The aim is to find the pressure at which the density of ZnCdAsCl (R3m) reaches 4.768 g/cm³, to within 0.010 g/cm³. Calculations with PET-OMAD-S in UPET 0.3.1 are used for this. Only the following settings can be calculated: 0, 0.5, 1, 1.5 and 2 GPa.

The search starts at 0 GPa, which gives 4.685 g/cm³.

So far the value is too low. It is known that pressure raises the density. Accordingly, 0.5 GPa is tried next and gives 4.772 g/cm³.

That meets the target of 4.768 g/cm³ within the tolerance, and the search stops after two runs.

By interpolation between the runs, the setting for exactly 4.768 g/cm³ is about 0.477 GPa.